Tuning the change in volume per atom of TaVS5 (I4mm) by varying the pressure

The aim of this part was to find the pressure at which the change in volume per atom of TaVS5 (I4mm) reached −9.6 %, within 0.6 %. To answer this, calculations were run with PET-OMat-S in UPET. Runs were possible only at the settings 1.5, 3, 4.5 and 6 GPa, so the calculations were limited to these values.

At 6 GPa, the first calculation gave −14.8 %. The value from the first run was too low, and that run had been made at one end of the range of settings. This left only settings on one side, and of these 3 GPa was run next, giving −6.4 %.

A straight line through the last two runs reached the target at about 4.1 GPa. The nearest available setting was 4.5 GPa, which gave −9.9 %. This was within the tolerance of the target, so the search ended.